# Setting biaxial strain in the (10-10) plane to obtain a target band gap for MnCO3 (R-3c)

At which biaxial strain in the (10-10) plane would the band gap of MnCO3 (R-3c) come to 2.407 eV, within 0.007 eV? This was determined by PBE calculations in GPAW. The workflow allowed runs at -1.5, -1, -0.5 and 0 % and at no other settings.

At -1.5 %, the first run gave 2.270 eV. The first run sat at one end of the range of settings and fell short of the target. With settings left on one side only, -0.5 % was chosen next. It gave 2.362 eV. A linear estimate from the last two runs put the target at about -0.01 %, so the next run was made at the nearest available setting, 0 %. It gave 2.409 eV. With the result within the tolerance around the target of 2.407 eV, the search was complete after three runs.